The Debye temperature of crystals of space group P3m1 and a search for a set value

The task is to find which of 12 crystals of space group P3m1 has a Debye temperature of 194 K, to within 10 K. We work through the candidates one by one. The calculations use SevenNet-l3i5 in SevenNet.

For each candidate, the volume per atom is already known from earlier calculations. The table shows these values.

\begin{tabular}{lr}
\hline
candidate & volume per atom (Å³) \\
\hline
ScCuTe2 & 26.3 \\
ScGaInN3 & 11.6 \\
ZrNbC & 15.8 \\
Zn5Cd3S8 & 22.4 \\
Ga2SbAs & 26.7 \\
LaLuSO2 & 21.6 \\
MnFeNi & 10.5 \\
Mg4MnS5 & 22.8 \\
Al3NiPt & 15.0 \\
Al3NiCu & 14.3 \\
HfMoN & 13.5 \\
Cd6TeS5 & 27.7 \\
\hline
\end{tabular}

I used a trend from earlier results for crystals of space group P3m1. In these, a larger volume per atom mostly comes with a lower Debye temperature.

First we calculate Al3NiCu. It gives 437 K. The result is above the target. The next candidate should have a larger volume per atom. We choose Ga2SbAs, at 26.7 Å³. It gives 229 K. That value is too high. We move to a larger volume per atom and take Cd6TeS5, whose volume per atom is 27.7 Å³. The result is 194 K. This is within the tolerance of the target. So this is the crystal we were looking for.